In this part we want to find the share of As replaced by P at which the density of AlAs (rock salt) reaches 3.646 g/cm³, within 0.090 g/cm³. To answer this we ran calculations with PBEsol in VASP 6.6.1. Only the settings 0, 25, 50, 75 and 100 % were possible for the runs.

We started at 75 % and got 3.472 g/cm³.

The value is below the target, but from a single run we do not know in which direction to move. A second run at 50 % gives 3.898 g/cm³. In the end no setting worked. The settings 50 % and 75 % are neighbours, and 3.646 g/cm³ falls between their results, yet both miss the tolerance. The nearest is 75 %, giving 3.472 g/cm³, and a linear interpolation puts the target at roughly 65 %.